### Search over thickness of a film with (110) faces for a chosen electron affinity of GaP (zinc blende)

I looked for the thickness of a film with (110) faces that gives GaP (zinc blende) an electron affinity of 4.34 eV, allowing 0.04 eV either way. The calculations use PBEsol in VASP. The available runs cover 5.8, 9.6, 13.5 and 17.3 Å and nothing in between.

My first calculation is at 13.5 Å. It gives 4.45 eV.
The value is too high. With a single run I cannot tell the direction, so I make a second run at 17.3 Å, which gives 4.33 eV.
This result meets the target within the tolerance, and two runs were enough.